**Electronic permittivity of LaAlO3 (R-3c) versus biaxial strain in the (0001) plane: search for a target value**

Target: an electronic permittivity of 4.800 for LaAlO3 (R-3c), within 0.005. The biaxial strain in the (0001) plane is varied, and each run is calculated with SG4 in VASP. Runs can be made at -4.5, -3, -1.5 and 0 % and at no other settings.

Starting at 0 %, the result is 4.784. With the value of the first run too low at the extreme setting, the search can proceed in one direction only. It continues with -3 %, giving 4.842.

A linear estimate from the last two runs gives about -0.8 %. The closest setting available is -1.5 %, which yields 4.809. None of the available settings meets the target. The results for -1.5 % and 0 %, which are neighbours, enclose 4.800 but both lie outside the tolerance. Of the two, -1.5 % is closer, with 4.809. Linear interpolation gives an estimate of about -1.0 %.